## Progress on a search of crystals that contain niobium by minimum direct gap

This search covers 11 crystals that contain niobium. The aim is a minimum direct gap of 3.458 eV, with a tolerance of 0.090 eV, and the minimum direct gap is computed with r2SCAN in Quantum ESPRESSO 7.5 for one candidate at a time. We did not relax the structures with the same method. They had been relaxed with PBE before these calculations. The candidates and their known mean atomic mass are listed in the table.

```json
[
  {"candidate": "LiNbO3", "structure": "R-3", "mean atomic mass (u)": 29.6},
  {"candidate": "Nb2O5", "structure": "Pbam", "mean atomic mass (u)": 38.0},
  {"candidate": "LiNbMoO6", "structure": "R3", "mean atomic mass (u)": 32.4},
  {"candidate": "TaNbCu2O6", "structure": "R3", "mean atomic mass (u)": 49.7},
  {"candidate": "TaNbH2O6", "structure": "R3", "mean atomic mass (u)": 37.2},
  {"candidate": "NbAlO4", "structure": "I4_1/a", "mean atomic mass (u)": 30.6},
  {"candidate": "YNbO4", "structure": "Cmmm", "mean atomic mass (u)": 41.0},
  {"candidate": "K2TaNbO6", "structure": "R3m", "mean atomic mass (u)": 44.8},
  {"candidate": "NaLiNb2S6", "structure": "R3", "mean atomic mass (u)": 40.8},
  {"candidate": "LiNbO2", "structure": "P6_3/mmc", "mean atomic mass (u)": 33.0},
  {"candidate": "LiNb2AgO6", "structure": "R3", "mean atomic mass (u)": 39.7}
]
```

A useful guide comes from earlier results for crystals that contain niobium: where the mean atomic mass is higher, the minimum direct gap is mostly smaller.

We started with LiNb2AgO6, which gives 2.929 eV. The target lies higher, so we went to a crystal with a lower mean atomic mass: TaNbH2O6, at 37.2 u, which gives 3.265 eV. The result is below the target, which points to a crystal with a lower mean atomic mass. Next is LiNbMoO6 (32.4 u), giving 2.951 eV. Here the rule of thumb fails. LiNbMoO6 moves away from the target, so more than the mean atomic mass matters. Since the value is too low, we picked LiNbO3, which has a lower mean atomic mass of 29.6 u. The result is 4.394 eV. The last two results define a straight line that reaches the target at a mean atomic mass of about 31.4 u. Among those left, NbAlO4 is closest (30.6 u), and its result is 3.478 eV. With this value inside the tolerance, the search is complete and this crystal is the answer.